PBE+D3 calculations with CP2K locate the biaxial strain in the (0001) plane giving Cd2SeS (R3m) a volume per atom of 27.39 Å³ (tolerance 0.02 Å³). The accessible settings are restricted to 0, +0.5, +1 and +1.5 %.

At 0 %, the result is 27.23 Å³. The result so far is too low. Given that stretching a crystal usually gives it more volume, +0.5 % is run next and yields 27.38 Å³. With this result within tolerance, the search for 27.39 Å³ ends.